Pressure needed to reach a target density in GeSn2C (Pmn2_1)

Using PBEsol in the unnamed code, we determine at which pressure the density of GeSn2C (Pmn2_1) comes to 6.34 g/cm³, within 0.01 g/cm³. For this question, results exist at 0, 1, 2 and 3 GPa only.

The search starts at 3 GPa, and the value there is 6.48 g/cm³.

The value so far is too high. Since pressure raises the density, the next setting to try is 2 GPa, which gives 6.41 g/cm³.

Drawing a straight line through the last two points gives about 1.0 GPa for the target. The nearest setting we can use is 1 GPa. It gives 6.34 g/cm³.

Since this lies within the tolerance, the search is finished.